**LuNi2B2C (I4/mmm): finding the right biaxial strain in the (110) plane for a target density**

At which biaxial strain in the (110) plane does the density of LuNi2B2C (I4/mmm) come to 8.38 g/cm³, give or take 0.01 g/cm³? We answer this with PBE runs in VASP. The available settings are limited to -1, -0.5, 0, +0.5 and +1 %, and the answer must be sought among these.

First run at 0 %: 8.50 g/cm³. With the value too high and knowing that stretching a crystal usually lowers its density, we step over to +0.5 %. That run gives 8.44 g/cm³. From a straight line through the two latest results, the target should be near +1.00 %. At +1 %, the closest option, the result is 8.38 g/cm³. Close enough to 8.38 g/cm³, so we're done.

All runs so far, in the order we ran them:

```
strain (%)	density (g/cm³)
0	8.50
0.5	8.44
1	8.38
```